To find which of 14 crystals that contain selenium has a volume per atom of 18.06 Å³ within 0.40 Å³, calculations with PBE in VASP 6.6.1 were carried out candidate by candidate.

Known values of mean atomic mass for the candidates are given in the table.

| candidate | structure | mean atomic mass (u) |
|---|---|---|
| Be3TeSe2 | P4mm | 52.10 |
| Pd2PtSe6 | P-3m1 | 97.97 |
| CdSe2 | P4/mmm | 90.12 |
| TeSe3 | I4/mmm | 91.13 |
| TiSeF2 | P-1 | 41.21 |
| Be3Se2O | P-3m1 | 33.50 |
| SnSe | I4/mmm | 98.84 |
| Zn4Se3S | Pmm2 | 66.31 |
| BeSe2 | P3m1 | 55.65 |
| GePbSe2 | P4/mmm | 109.44 |
| Be3Se4 | P-4m2 | 48.99 |
| B3Se2 | R-3m | 38.07 |
| Au2PtSe4 | Cmmm | 129.27 |
| Zr3PdSe4 | I-43m | 87.00 |

In the search, use was made of the tendency, seen in earlier results for crystals that contain selenium, of a higher mean atomic mass to go mostly with a larger volume per atom. First, TeSe3 was calculated, yielding a volume per atom of 32.26 Å³. Too high a result led to the choice of a crystal with a lower mean atomic mass, namely Be3Se2O (33.50 u), which yielded 17.31 Å³. A straight line through the last two results indicates a mean atomic mass near 36.39 u. Among those left, B3Se2 (38.07 u) is nearest and gave 12.97 Å³. The result for B3Se2 moved away from the target, contrary to the rule of thumb, so the mean atomic mass does not alone determine the outcome. The search was continued. As the value fell short of the target, Zn4Se3S, whose mean atomic mass is higher at 66.31 u, was calculated next and gave 22.74 Å³. According to a linear estimate, a mean atomic mass of about 52.78 u is required. The nearest candidate left is Be3TeSe2, at 52.10 u, which gave 24.35 Å³. Against the rule of thumb, Be3TeSe2 led away from the target. The mean atomic mass is thus not the sole factor, and further candidates were considered. A crystal with a lower mean atomic mass was needed after this high value, and TiSeF2, at 41.21 u, was calculated, giving 17.97 Å³. This crystal is thus the one that was looked for, and no further candidates were calculated.